**Finding the share of Si replaced by C that gives Si3GeSn2N8 (Pm) a chosen band gap**

The aim is to find the share of Si replaced by C at which Si3GeSn2N8 (Pm) has a band gap of 1.8 eV, to within 0.1 eV. Each trial setting is calculated with PBE using Quantum ESPRESSO 7.5. Runs are available at 0, 33.3, 66.7 and 100 % and at no other settings.

Starting at 100 %, we get a result of 0.7 eV. With the starting setting at the edge of what is available and its result below the target, the search can only proceed in one direction. It moves to 33.3 %, where the calculation returns 1.0 eV. The result moved the right way but is still short of the target, so we go on to 0 %, which gives 1.8 eV. This is within the tolerance, so the search is complete.